**Mean nearest-neighbour distance across crystals of space group I4_1/amd: a screening study**

This search covers 12 crystals of space group I4_1/amd, and the aim is a mean nearest-neighbour distance of 3.05 Å within 0.02 Å. Candidates are calculated one by one with SCAN in VASP.

The table below lists the mean atomic mass, already known, for each candidate.

```
candidate  mean atomic mass (u)
TiO2                      26.62
ZrO2                      41.07
Si2Ge                     42.93
SnO2                      50.24
HfO2                      70.16
GeO2                      34.88
Si2Sn                     58.29
TlReS4                    86.47
Sn                       118.71
LiGaO2                    27.17
LiInO2                    38.44
LiTlO2                    60.83
```

Among crystals of space group I4_1/amd, a higher mean atomic mass has mostly gone with a larger mean nearest-neighbour distance in earlier results. The choice of candidates follows this trend.

For Si2Sn, the first candidate, the mean nearest-neighbour distance comes out as 2.46 Å.

The value lies below the target, so the search turns to a higher mean atomic mass and takes Sn, at 118.71 u. This gives 3.05 Å.

Its value matches the target of 3.05 Å within the tolerance, so the search ends here.